Searching crystals of space group P4mm for a target Debye temperature

The search covers 12 crystals of space group P4mm. The goal is a Debye temperature of 444.0 K, within 10.0 K. Each candidate is calculated in turn with MACE-MPA-0 in MACE. The mean nearest-neighbour distance of each candidate is known from earlier calculations. The table lists it.

```
candidate     mean nearest-neighbour distance (Å)
Ti2Al3Co                                     2.63
TiWSi2Ge2                                    2.66
VWSi2Ge2                                     2.58
TiCr2WC2                                     1.97
Al2CoRu                                      2.53
BaCaTi2O6                                    2.04
Al2CoPt3                                     2.55
LaY7H8O8                                     2.29
Co2CuAg                                      2.50
Sr2ZrHfO6                                    2.20
Sr2Pd4SbAs2P                                 2.70
ZnPdRuPb                                     2.74
```

In crystals of space group P4mm, mean nearest-neighbour distance and Debye temperature mostly move in opposite directions, according to earlier results. So a larger mean nearest-neighbour distance points to a lower Debye temperature. This guides the choice.

1. The search starts with Al2CoPt3, whose Debye temperature is 264.4 K.
2. The result is below the target, so a crystal with a smaller mean nearest-neighbour distance comes next. This is Sr2ZrHfO6, with 2.20 Å. Its result is 429.4 K.
3. Since this falls short of the target, the search moves to a smaller mean nearest-neighbour distance. BaCaTi2O6 has 2.04 Å and gives 450.5 K.

This crystal matches the target. The search ends after three runs.